Among 12 films that contain indium, a crystal with a surface energy of 0.322 J/m², within 0.050 J/m², was sought. Candidates were calculated one after another with SevenNet-0 in SevenNet. Earlier calculations had already given the mean nearest-neighbour distance of every candidate. These values were as follows.

```
candidate        crystal structure    film  mean nearest-neighbour distance (Å)
Ga3InP4(11-20)                P3m1   5.9 Å                               2.3728
Li2ScInO4(100)               I-4m2   4.2 Å                               2.1108
AlIn2Cu3O6(100)               C2/m  14.1 Å                               1.8934
AlIn2Sb3(100)                I-4m2   4.5 Å                               2.7412
GaInN2(010)                 Pmc2_1  17.5 Å                               2.0078
ScInN2(110)                 P4/mmm   6.8 Å                               2.2583
ScAlInN3(11-20)               P3m1   4.7 Å                               2.0412
Zr3AlIn2(110)               P4/mmm   8.7 Å                               2.9871
InNi2Sb(100)                Pmn2_1   7.6 Å                               2.5258
InTe(010)                     C2/m   6.7 Å                               2.9579
InBi(110)              zinc blende   9.7 Å                               2.9068
InAs(110)              zinc blende   8.6 Å                               2.6606
```

For films that contain indium, earlier results showed that the surface energy was mostly lower where the mean nearest-neighbour distance was larger. The search made use of this.

The first candidate was InTe(010), with a surface energy of 0.220 J/m². The value lay below the target. InBi(110), with a smaller mean nearest-neighbour distance of 2.9068 Å, was calculated next and gave 0.294 J/m². The result matched the target of 0.322 J/m² within the tolerance, so this crystal was the one sought.